Among 13 crystals that contain indium, we are looking for one with a band gap of 2.753 eV, within 0.100 eV. We compute the band gap for one crystal after another, using HSE06 in VASP 6.6.1. One thing to keep in mind is that the structures were relaxed with r2SCAN before these calculations were done.

The table below gives the mean atomic mass of each candidate, which we know in advance.

| candidate | structure | mean atomic mass (u) |
|---|---|---|
| Ga3In2N5 | I-4m2 | 50.88 |
| In2AsN | P3m1 | 79.64 |
| Al2GaInN4 | Cm | 36.82 |
| Y6ScInN8 | P2/m | 50.33 |
| AlIn3SbP3 | Pmm2 | 73.27 |
| LuInN2 | P4/mmm | 79.45 |
| AlGa2InPN3 | Cm | 44.28 |
| AlIn7Sb2P6 | Pm | 78.76 |
| Hf2InCuO6 | R3 | 63.13 |
| Ga2InN3 | Imm2 | 49.38 |
| AlGaInSbAs2 | C2 | 80.52 |
| InBSbP | P3m1 | 69.59 |
| In3As2P | Imm2 | 87.55 |

Among crystals that contain indium, earlier results show that a higher mean atomic mass mostly comes with a smaller band gap. This guides which candidate we try next. First up is AlIn7Sb2P6, with a band gap of 0.381 eV. This is below the target. The next crystal is Al2GaInN4, whose mean atomic mass of 36.82 u is lower. It gives 2.690 eV. This is the crystal we were looking for, so the search ends here.